This section determines, by PW91 calculations in GPAW 26.7.0, the number of layers that brings the band gap of BAs (P3m1) to 0.578 eV with a tolerance of 0.010 eV. The crystal structures were relaxed beforehand with rev-vdW-DF2, a different method from the one used for the values here. The available runs are restricted to 1, 2, 3 and 4 layers.

Starting at 2 layers yields 0.635 eV. That is too high, but which way to go is not yet known from one run. A trial at 4 layers gives 0.544 eV. The runs at 2 layers and 4 layers now bracket the target. A run at the intermediate setting 3 layers gives 0.572 eV. This is within tolerance of the target, so the search ends here.